## Which of the crystals of two elements has the effective hole mass I want?

I had 10 crystals of two elements and wanted one with an effective hole mass of 0.58 mₑ, give or take 0.04 mₑ. Using r2SCAN in GPAW, I calculated the effective hole mass for one candidate after another.

Before choosing, it helps to look at the minimum direct gap of the candidates, which earlier calculations have already supplied. The table below gathers them.

```
candidate    structure  minimum direct gap (eV)
Si11Ge              Cm                    0.849
TiO2          fluorite                    2.220
MgTe2             Pa-3                    1.393
PbS          rock salt                    0.635
Au2S             Pn-3m                    2.392
Ta2O5             Cmmm                    3.296
LiBr          wurtzite                    5.593
GaAs       zinc blende                    0.959
ZnS             P6_3mc                    2.752
GeS2            P3_121                    2.301
```

In earlier results for crystals of two elements, a larger minimum direct gap is mostly paired with a larger effective hole mass. I used that pattern to decide which candidate to try. I started with Si11Ge, which gives 0.25 mₑ. That is too low, so next comes a crystal with a larger minimum direct gap: MgTe2, with 1.393 eV. It gives 0.57 mₑ. At 0.57 mₑ, MgTe2 hits the target. I needed two runs to get there.